**Workflow record: strain normal to the plane of GaInTeSe (Cm) controlled by biaxial strain in the (100) plane**

Runs with PBE+D3(BJ) in GPAW were made to find the biaxial strain in the (100) plane at which GaInTeSe (Cm) had a strain normal to the plane of 1.157 %, within 0.100 %. Runs were possible only at the following settings: -1.5, -0.75, +0.75 and +1.5 %.

The search began at +1.5 %, which gave -1.196 %.
Because a crystal that is stretched in a plane usually gets thinner across it, a result that was too low indicated which side to search next. The workflow ran +0.75 % and obtained -0.579 %.
The last two runs, joined by a straight line, pointed to about -1.36 %. At -1.5 %, the closest available setting, the result was 1.089 %.
This was within the tolerance of the target, and the search ended after three runs.